Among 13 crystals of three elements, one with a mean nearest-neighbour distance of 2.5471 Å, within 0.0300 Å, is sought. The mean nearest-neighbour distance is calculated for one candidate at a time at the PBEsol level with VASP.

For every candidate, the mean atomic mass is already available and is listed below.

| candidate | mean atomic mass (u) |
|---|---|
| TaInS2 (P6_3/mmc) | 90 |
| VInAs (C2) | 80 |
| TiNb4N5 (Immm) | 49 |
| TaNbN2 (Pmma) | 75 |
| ZrHfSi2 (Pmc2_1) | 81 |
| Sc3CdC (Pm-3m) | 52 |
| LaIr3Ge2 (P6/mmm) | 143 |
| GaNi3N (Pm-3m) | 52 |
| LuNiSb (half-Heusler) | 118 |
| K3TeF (Pm-3m) | 53 |
| Sc7GaN8 (P-6m2) | 31 |
| RbIBr2 (P4/mmm) | 93 |
| AlB5N6 (P3m1) | 14 |

Among crystals of three elements, a larger mean nearest-neighbour distance has mostly been found together with a higher mean atomic mass in earlier work. The selection is guided accordingly.

The first candidate, TiNb4N5, yields a mean nearest-neighbour distance of 2.1446 Å. The value falls short of the target, so a candidate with a higher mean atomic mass is chosen. For TaInS2 (90 u), 2.5432 Å is obtained. This result is within the tolerance, so this crystal was identified as the one sought.